# Picking a crystal with a given density from crystals with the fluorite structure

This search goes through 10 crystals with the fluorite structure to find one with a density of 7.823 g/cm³, within 0.100 g/cm³. The density is calculated for one candidate at a time, using MS2 in VASP.

Known mean atomic mass of the candidates:

| candidate | mean atomic mass (u) |
|---|---|
| GeSn2 | 103 |
| ZrO2 | 41 |
| YH2 | 30 |
| SnF2 | 52 |
| AgSn2 | 115 |
| ScH2 | 16 |
| TiO2 | 27 |
| SrCl2 | 53 |
| SrH2 | 30 |
| LaH2 | 47 |

For crystals with the fluorite structure, earlier results suggest that the mean atomic mass and the density tend to rise together: a higher mean atomic mass mostly means a higher density. That guides which candidate to try.

1. Starting with LaH2, we get 5.241 g/cm³.
2. The result is below the target, so we move to a higher mean atomic mass and try AgSn2, at 115 u. It gives 7.758 g/cm³.

The result falls inside the tolerance, so this crystal is the one we were after.